Finding the pressure that gives Ti (hcp) the lattice parameter a we want

We now use the chgnet package and CHGNet 0.3.0 to find out at what pressure the lattice parameter a of Ti (hcp) comes to 2.8811 Å, allowing a tolerance of 0.0030 Å. You cannot pick any setting you like, though. A run can be carried out at 0, 1.5, 3 and 4.5 GPa only.

We begin at 4.5 GPa, which gives 2.8665 Å.

So far the value is too low. Since pressure usually shortens the lattice parameters, the next setting to try is 3 GPa, which gives 2.8825 Å. That falls within the tolerance, and the search is complete.